**The band gap of crystals of three elements: a search for a wanted value**

Here we search 10 crystals of three elements for a band gap of 0.63 eV, allowing 0.10 eV. The calculations use AM05 in SIESTA 5.4.2 and treat one candidate at a time. We take the crystal structures as relaxed earlier with PBEsol. Each candidate comes with a known mean atomic mass, listed here.

| candidate | mean atomic mass (u) |
|---|---|
| LuVO4 (I4_1/a) | 48.32 |
| NbGeSb (P4/nmm) | 95.77 |
| La2ZnO4 (I4/mmm) | 58.17 |
| PdSeS (P2_1/c) | 72.48 |
| Zr3Si3N8 (R3) | 33.57 |
| HfMnGa2 (Cmmm) | 93.22 |
| HfTiO4 (P-4m2) | 48.39 |
| Ti8CN3 (C222) | 36.41 |
| Hf3Si3N8 (R3) | 52.27 |
| YAl3N4 (P3m1) | 28.23 |

To choose among the candidates, we use a trend seen in earlier results for crystals of three elements: those with a higher mean atomic mass mostly show a smaller band gap. For HfTiO4, the first crystal we calculate, the band gap is 2.37 eV. This is too high, so we turn to a crystal with a higher mean atomic mass: PdSeS, whose mean atomic mass is 72.48 u. It gives 0.00 eV. The last two results give a linear estimate. The target should lie at a mean atomic mass of about 66.08 u. Among those left, La2ZnO4 is closest at 58.17 u. It yields 0.68 eV. With this, the target of 0.63 eV is met, and the search among the crystals ends.